Which crystal should we pick? The candidates are 11 crystals of space group P1 that contain gallium. The goal is a volume per atom of 20.0 Å³, within 0.5 Å³. We compute the volume per atom of each candidate separately, with PBE in VASP 6.6.1.

Each candidate's mean atomic mass is known in advance. The table gives it:

```
candidate      mean atomic mass (u)
GaInBN3                          40
GaSb3                           109
Be4Ga2C                          27
GaN                              42
Ga2SnSe3                         83
Ga                               70
GaAlN2                           31
AlGa2N3                          35
GaCu6Si                          60
Ga3CuAg5AuSn2                   104
GaP2                             44
```

For crystals of space group P1 that contain gallium, past results show a trend. When the mean atomic mass is higher, the volume per atom is mostly larger as well. We let this guide the search. The first candidate is Ga2SnSe3. Its volume per atom comes out at 25.1 Å³. Above the target, so the next candidate should have a lower mean atomic mass. GaCu6Si, at 60 u, gives 12.6 Å³. A linear estimate from the last two results points to a mean atomic mass near 74 u. The closest remaining candidate is Ga, with 70 u. Its result is 20.3 Å³. So this is the crystal that matches the target of 20.0 Å³. The search ends.